Target: a lattice parameter a of 3.594 Å for ZrO2 (P4_2/nmc), with a tolerance of 0.001 Å. We vary the pressure and calculate each case with r2SCAN in the unnamed code. The available runs are at 0, 1.5, 3 and 6 GPa only.

We start at 0 GPa and get 3.601 Å. We are too high at the moment. We know that pressure usually shortens the lattice parameters. That points to 1.5 GPa, which gives 3.594 Å. That is within the tolerance, so the search stops here.